The aim is to locate the pressure for which the mean nearest-neighbour distance of CoNi4Cu5 (P-6m2) comes to 2.429 Å within 0.003 Å, using PBEsol in VASP. Keep in mind that the available settings are limited to 0, 5, 10 and 20 GPa.

A first calculation at 0 GPa comes out at 2.466 Å.

At this point the result is too high. We know that pressure usually brings the atoms closer together, so the search moves to 5 GPa, and that run gives 2.446 Å.

Following a linear estimate based on the last two runs, the target lies near 9.3 GPa. The nearest available choice, 10 GPa, gives 2.429 Å.

The result is within the tolerance, which ends the search after three runs.

All of the runs mentioned so far are collected below, in the order in which they were made.

| pressure (GPa) | mean nearest-neighbour distance (Å) |
|---|---|
| 0 | 2.466 |
| 5 | 2.446 |
| 10 | 2.429 |